## Finding which of the crystals of space group P4/mmm that contain copper reach a wanted elastic constant C44

The question is which of 11 crystals of space group P4/mmm that contain copper has an elastic constant C44 within 3.00 GPa of 106.37 GPa. Calculations with SevenNet-l3i5 in SevenNet 0.13.0 are made for one candidate after another.

For each candidate, the formation energy is available from earlier calculations. The table that follows gives these values.

```
candidate   formation energy (eV/atom)
SrCaCu2Se4                       -0.94
SrCaCu2O4                        -1.75
Co2NiCu3                          0.10
ScVCu2                            0.00
Cu7Ir                             0.10
LiCuCl2                          -1.05
KCuCl2                           -0.91
Sc2V2CuIr                        -0.17
AlNi2Cu                          -0.41
ZnGaCu2                          -0.09
VCu2Ge                            0.03
```

Earlier results for crystals of space group P4/mmm that contain copper point to a relation between formation energy and elastic constant C44. A higher formation energy mostly comes with a higher elastic constant C44. The search is guided by this relation.

The first calculation is for AlNi2Cu. It yields an elastic constant C44 of 90.71 GPa. A result that is too low calls for a higher formation energy. The candidate ZnGaCu2 has -0.09 eV/atom. It yields 14.23 GPa. The result for ZnGaCu2 moved away from the target, against the rule of thumb. The formation energy is therefore not all that counts. Being below the target, this calls for a candidate with a higher formation energy. Co2NiCu3, at 0.10 eV/atom, gives 108.18 GPa. This value is within the tolerance. The search thus ends after three runs with this crystal.